### Mean nearest-neighbour distance of HgSe (zinc blende) tuned by biaxial strain in the (001) plane

Goal: a mean nearest-neighbour distance of 2.6408 Å (within 0.0010 Å) for HgSe (zinc blende), to be reached by adjusting the biaxial strain in the (001) plane. All runs used LDA in CP2K 2026.2. We could run the calculations at -1.2, 0, +1.2 and +2.4 %, and at no other settings.

Started at 0 %. Result: 2.6344 Å. Result too low. Because stretching a crystal usually moves its atoms apart, the search moved to +2.4 %, which returned 2.6441 Å. The last two results, joined by a straight line, put the target near +1.6 %. The next run was at +1.2 %, the closest available, and gave 2.6390 Å. Neither +1.2 % nor +2.4 % gave a result within the tolerance, although the target of 2.6408 Å fell between them and no setting lay between the two. The nearest result was 2.6390 Å, from +1.2 %. Interpolating linearly between them gave an estimate of about +1.6 %.